The product of resistivity and mean free path of Y2C (R-3m) is to be brought to 19.405 ×10⁻¹⁶ Ω m², within 0.100 ×10⁻¹⁶ Ω m², by choice of the biaxial strain in the (0001) plane. Runs at several settings are calculated with r2SCAN in the unnamed plane-wave code. Runs may be carried out at -3, -2, -1 and 0 %, and at no other settings.

A starting run at 0 % yields 21.282 ×10⁻¹⁶ Ω m². Too high a value was returned by the first run, made at an extreme setting. This left settings on a single side, of which -1 % was taken next. It gave 20.386 ×10⁻¹⁶ Ω m².

About -2.1 % is obtained as a linear estimate from the last two runs. -2 % is the nearest setting available, and 19.470 ×10⁻¹⁶ Ω m² is found there. This result is accepted, as it falls within the tolerance of the target. The search required three runs.

The runs described in this section are listed below in chronological order.

| strain (%) | resistivity × mean free path (×10⁻¹⁶ Ω m²) |
|---|---|
| 0 | 21.282 |
| -1 | 20.386 |
| -2 | 19.470 |